Calculations with PBEsol in VASP are used to locate the pressure at which the c-axis product of resistivity and mean free path of Al2Cu (I4/mcm) equals 6.633 ×10⁻¹⁶ Ω m² to within 0.006 ×10⁻¹⁶ Ω m². Runs are available only at 0, 2.5, 5 and 7.5 GPa.

A first calculation at 0 GPa yields 6.762 ×10⁻¹⁶ Ω m². The starting run, at the edge of the range, returned a value above the target. This leaves settings on a single side. The run with 5 GPa follows and yields 6.695 ×10⁻¹⁶ Ω m². A straight line through the last two runs reaches the target at about 9.6 GPa. The nearest available setting, 7.5 GPa, gives 6.633 ×10⁻¹⁶ Ω m². This is within the tolerance, and the search ends.